The task was to find the strain along [0001] under uniaxial stress at which the density of Cd2SiGeO6 (R3) reached 6.25 g/cm³, within 0.01 g/cm³. This was answered with calculations using PBEsol in CP2K. The available settings were 0, +0.8, +1.6 and +2.4 %, and no runs were made at other values.

We started at +0.8 %, which gave 6.28 g/cm³. Because stretching a crystal usually lowers its density, a value that was too high pointed towards +2.4 %. The run at +2.4 % gave 6.22 g/cm³. From the last two runs, a linear estimate placed the target near +1.60 %. We used the closest available setting, +1.6 %, and obtained 6.25 g/cm³. That result was close enough to 6.25 g/cm³, so the search stopped after three runs.